The question is at which pressure the volume per atom of ReSnS4 (P3m1) reaches 20.037 Å³, within 0.040 Å³. I answer it with rev-vdW-DF2 calculations in VASP 6.6.1. I can run the calculation at 0, 0.5, 1 and 1.5 GPa and at no other setting.

My first setting was 0 GPa, which gives 20.542 Å³. It is known that pressure lowers the volume per atom. The value I have is too high, so I stepped to 0.5 GPa on the appropriate side and obtained 20.257 Å³. From the last two runs, a linear estimate points to about 0.89 GPa, so I chose 1 GPa as the nearest available setting. It gives 20.009 Å³. That is within tolerance, so I stopped there.